The ionisation energy of 10 films with (11-20) faces is computed candidate by candidate at the PBEsol+D3 level in SIESTA until a value of 5.821 eV within 0.040 eV is obtained. The crystal structures were not relaxed in these calculations but taken from a prior relaxation with PBE. Values of the band gap from earlier calculations are given below for all candidates.

| candidate | crystal structure | film | band gap (eV) |
|---|---|---|---|
| MgCd2SeS2(11-20) | P3m1 | 8.4 Å | 2.08 |
| AlInAsP(11-20) | R3m | 6.2 Å | 0.46 |
| AlGa2AsP2(11-20) | P3m1 | 5.9 Å | 0.44 |
| InAlN2(11-20) | P3m1 | 6.7 Å | 1.18 |
| Cd3Hg2SeS4(11-20) | R3m | 8.5 Å | 1.35 |
| MgZnO2(11-20) | P3m1 | 8.2 Å | 2.13 |
| MgZn4SeS4(11-20) | R3m | 3.9 Å | 3.41 |
| AlIn2As2P(11-20) | P3m1 | 6.3 Å | 0.55 |
| MgZn3Se2S2(11-20) | P3m1 | 10.0 Å | 2.38 |
| Zn2CdO3(11-20) | P3m1 | 6.7 Å | 1.15 |

In previous results for films with (11-20) faces, the band gap and the ionisation energy tend to rise together, so a larger band gap is taken to indicate a higher ionisation energy when candidates are selected. For MgZn4SeS4(11-20), chosen as the starting candidate, the ionisation energy is found to be 6.223 eV. A smaller band gap is sought next because the value is too high, and MgZn3Se2S2(11-20), with a band gap of 2.38 eV, gives 5.819 eV. With this value, the target of 5.821 eV is reached, and this crystal was taken as the answer after two runs.